Looking among 10 crystals that contain strontium for a formation energy of -0.7274 eV/atom within 0.1000 eV/atom. Formation energy is calculated for one candidate at a time, with PBEsol in VASP.

From earlier calculations, the candidates have the following volumes per atom.

```
candidate,structure,volume per atom (Å³)
BaSrMgO3,Imm2,16.30
SrZr2PbO6,Pmm2,14.32
Sr2ZnTeO6,C2/m,12.57
SrYGa8,C2/m,19.76
SrGa2Au3,P6/mmm,20.16
SrIn2Pt,Cmcm,23.86
Sr3NiO4,Pm-3m,15.25
Sr3SbAs,Pm-3m,38.34
SrCaTi2O6,P4mm,11.66
Sr4Se3S,Pm-3m,29.08
```

The choice is guided by earlier results for crystals that contain strontium: where the volume per atom is larger, the formation energy is mostly higher.

Sr3NiO4 first: -2.0269 eV/atom. The value lies below the target, and a candidate with a larger volume per atom is taken: SrIn2Pt (23.86 Å³), which gives -0.6917 eV/atom. Done: SrIn2Pt gives -0.6917 eV/atom, in two runs.